# Tuning the volume per atom of SnSiO4 (Cmmm) through the strain along [100] under uniaxial stress

The aim of this part of the work was to locate the strain along [100] under uniaxial stress for which the volume per atom of SnSiO4 (Cmmm) equals 10.31 Å³ within a tolerance of 0.01 Å³. The calculations were carried out with PBE+D3 in SIESTA. Since runs are possible only at -1.6, -0.8, 0, +0.8 and +1.6 %, the answer is restricted to these values.

An initial calculation at 0 % yields 10.26 Å³.

It is known that stretching a crystal usually gives it more volume. As the current result was too low, this pointed to +1.6 % as the next setting, and the run there gave 10.36 Å³.

A straight line through the last two results reaches the target at about +0.80 %. The nearest available setting is +0.8 %, which gives 10.31 Å³.

This value lies within the tolerance, so the search was complete after three runs.